We wanted to find the biaxial strain in the (0001) plane at which Al2GaAs2P (P3m1) had a density of 3.708 g/cm³, give or take 0.006 g/cm³. For that we ran GFN1-xTB in tblite 0.8.0. Only the settings 0, +0.75, +1.5 and +2.25 % are admissible for the calculations.

To begin with we ran at 0 %, and the result was 3.827 g/cm³. Since stretching a crystal usually lowers its density, and our value was too high, we went to +1.5 % next. It came out at 3.746 g/cm³. From the last two runs, a linear estimate gave about +2.20 %. We could not run exactly there, so we took +2.25 % and got 3.707 g/cm³. That fell inside the tolerance, and we were done after three runs.

To keep track, we put all of those runs into one table, in the order we ran them.

| strain (%) | density (g/cm³) |
|---|---|
| 0 | 3.827 |
| 1.5 | 3.746 |
| 2.25 | 3.707 |